Tuning the lattice parameter c of MgPbTeSe (P3m1) by pressure

My aim in this section is to find the pressure at which MgPbTeSe (P3m1) attains a lattice parameter c of 8.5368 Å, to within 0.0100 Å. The calculations were done with LDA, using CP2K. The available data are limited to the settings 0, 1.5, 3 and 4.5 GPa.

The first run, at 1.5 GPa, gives 8.4527 Å. The value so far is too low. Since pressure usually shortens the lattice parameters, I move to 0 GPa, which gives 8.5389 Å. This meets the target of 8.5368 Å within the tolerance, which concludes the search. If I interpolate between the runs, the value 8.5368 Å itself corresponds to about 0.04 GPa.